Search among crystals that contain hafnium for a target Debye temperature

The Debye temperature of 11 crystals that contain hafnium is calculated one by one with PET-OMAD-S in UPET until one comes to 398.1 K within 10.0 K. For each candidate, the mean nearest-neighbour distance is known from earlier calculations:

```json
[
  {"candidate": "HfGeO4 (I4_1/a)", "mean nearest-neighbour distance (Å)": 1.84},
  {"candidate": "HfTa2Nb2C5 (Imm2)", "mean nearest-neighbour distance (Å)": 2.22},
  {"candidate": "HfNiSi (half-Heusler)", "mean nearest-neighbour distance (Å)": 2.48},
  {"candidate": "ZrHf4N5 (R-3m)", "mean nearest-neighbour distance (Å)": 2.24},
  {"candidate": "Zr2HfTaN4 (P3m1)", "mean nearest-neighbour distance (Å)": 2.22},
  {"candidate": "HfTiC2 (Cm)", "mean nearest-neighbour distance (Å)": 2.19},
  {"candidate": "Hf5C2N3 (R-3m)", "mean nearest-neighbour distance (Å)": 2.26},
  {"candidate": "Sr3Hf3Al16 (C2/m)", "mean nearest-neighbour distance (Å)": 2.73},
  {"candidate": "Hf3NbB8 (P6/mmm)", "mean nearest-neighbour distance (Å)": 2.02},
  {"candidate": "HfSi4GeN8 (R3m)", "mean nearest-neighbour distance (Å)": 1.86},
  {"candidate": "HfAgSn (P-62m)", "mean nearest-neighbour distance (Å)": 2.79}
]
```

The candidates are crystals that contain hafnium. Earlier results for crystals that contain hafnium indicate that a larger mean nearest-neighbour distance mostly comes with a lower Debye temperature, and this guides which candidate is tried.

Starting with ZrHf4N5, the calculated Debye temperature is 508.6 K.

Too high: the search moves to a larger mean nearest-neighbour distance, choosing HfNiSi (2.48 Å). The result is 394.8 K.

The search stops here, since this crystal meets the target. Total: two runs.